Task: find the biaxial strain in the (001) plane at which AlCl3 (C2/m) has a minimum optical phonon frequency of 115.2 cm⁻¹, within 0.5 cm⁻¹. The runs use PBE+D3(BJ) in Quantum ESPRESSO 7.5. The available settings are -2, -1, 0, +1 and +2 %, and no others.

Start at +1 %. The result is 111.8 cm⁻¹. This is too low. One run does not show which way to go. So a second run is made at +2 %. It gives 109.0 cm⁻¹.

A straight line through the last two runs reaches the target at about -0.2 %. The nearest available setting is 0 %. It gives 114.2 cm⁻¹. This moved toward the target, but not far enough. The next run is at -1 %. It gives 116.7 cm⁻¹. The target 115.2 cm⁻¹ lies between the results for -1 % and 0 %. Neither result is within the tolerance. The closest is 0 %, with 114.2 cm⁻¹. A straight line between the two results reaches the target at about -0.4 %.